Which of these 9 crystals of space group R3 has a formation energy of -1.418 eV/atom, within 0.070 eV/atom? We find out by calculating formation energy for one candidate after another with PBEsol in SIESTA 5.4.2. Let's start from what we have: the volume per atom of every candidate, known from earlier calculations.

```json
[
  {"candidate": "LiAlSn2O6", "volume per atom (Å³)": 10.802},
  {"candidate": "Fe2RuBiO6", "volume per atom (Å³)": 11.372},
  {"candidate": "InAu4Sn", "volume per atom (Å³)": 19.751},
  {"candidate": "AlGa2InSe6", "volume per atom (Å³)": 22.509},
  {"candidate": "ScAl2RuO6", "volume per atom (Å³)": 9.787},
  {"candidate": "GaIn3O6", "volume per atom (Å³)": 12.152},
  {"candidate": "Nb2V3WC3", "volume per atom (Å³)": 12.045},
  {"candidate": "Al4NiCu3", "volume per atom (Å³)": 12.898},
  {"candidate": "NaLiNb2Se6", "volume per atom (Å³)": 23.078}
]
```

Earlier results for crystals of space group R3 show that those with a larger volume per atom mostly have a higher formation energy. We can use that to guide the choice.

First up is LiAlSn2O6: -2.055 eV/atom. This is too low. A crystal with a larger volume per atom is next. This is Al4NiCu3, with a volume per atom of 12.898 Å³. It gives -0.281 eV/atom. A straight line through the last two results puts the target at a volume per atom of about 11.555 Å³. The closest remaining candidate is Fe2RuBiO6, at 11.372 Å³, and it gives -1.182 eV/atom. If you put the results so far next to the rule that guided the search, the window for volume per atom is 10.802 Å³ to 11.372 Å³. That's where the crystal we're after should be. The trouble is that none of the remaining candidates lands there. Our nearest result is for Fe2RuBiO6: -1.182 eV/atom.